### Finding the pressure that gives Li2AlCuAs2 (R3m) a chosen mean nearest-neighbour distance

At which pressure does the mean nearest-neighbour distance of Li2AlCuAs2 (R3m) reach 2.370 Å, within 0.005 Å? We answer this with PET-OMat-S calculations in UPET 0.3.1. We can run the calculation only at 0, 2.5, 5 and 10 GPa.

The first run, at 2.5 GPa, gives 2.436 Å. The value so far is too high. Since pressure usually brings the atoms closer together, the next run moves to 5 GPa, which gives 2.412 Å. From a linear estimate through the last two points, the target lies at about 9.4 GPa. At 10 GPa, the closest available setting, the calculation gives 2.373 Å. The value falls within the tolerance, which concludes the search.